### Notes on biaxial strain in the (0001) plane and the target in-plane stress of Pt3Pb2TeS (R3m)

The in-plane stress of Pt3Pb2TeS (R3m) should come to 0.7 GPa (tolerance 0.1 GPa). The biaxial strain in the (0001) plane is varied, and each setting is calculated with PBE in VASP. Runs can be done only at -1.5, -0.75, +0.75 and +1.5 %.

At +0.75 % the result is 0.3 GPa. So far the value is too low. Known from physics: more stretching needs more tensile stress. Next run uses +1.5 % and gives 0.6 GPa. Target reached, and the search ends after two runs.